Goal for CaZnO2 (Pmmn): find the biaxial strain in the (001) plane that gives a mean nearest-neighbour distance of 2.133 Å, to within 0.002 Å. Runs are done in LAMMPS at the rigid-ion Morse level. The available settings are -2.4, -1.2, 0, +1.2 and +2.4 %, and no others can be run.

At 0 % the result is 2.144 Å. So far the value is too high. Known from physics: stretching a crystal usually moves its atoms apart. Next run uses −2.4 % and gives 2.120 Å.

The last two runs, joined by a straight line, put the target near −1.1 %. Next is −1.2 %, the nearest available, with 2.132 Å. Target reached, and the search ends after three runs.